Candidates from a set of 13 crystals of space group Pnnm are calculated one at a time with GLLB-SC in GPAW 26.7.0, until one shows a band gap of 4.77 eV within 0.30 eV. Before these calculations, the crystal structures are relaxed with PBEsol. Each candidate's mean atomic mass, known in advance, appears in the table below.

```
candidate  mean atomic mass (u)
CdCl2                        61
FeSe2                        71
FeS2                         40
CaBr2                        67
Mg3B2O6                      17
InS                          73
OsP2                         84
SrCl2                        53
FeAs2                        69
OsSe2                       116
RuSe2                        86
RuP2                         54
RuAs2                        84
```

The choice follows a trend from earlier results for crystals of space group Pnnm: those with a higher mean atomic mass mostly show a smaller band gap.

We start with OsSe2, whose band gap comes out at 0.98 eV. To bring the value up, we select RuSe2, whose mean atomic mass of 86 u is lower, and obtain 1.17 eV. The value falls short of the target, and we choose CdCl2, whose mean atomic mass is lower at 61 u. It gives 4.78 eV. With this result, the search finds the crystal that matches the target of 4.77 eV.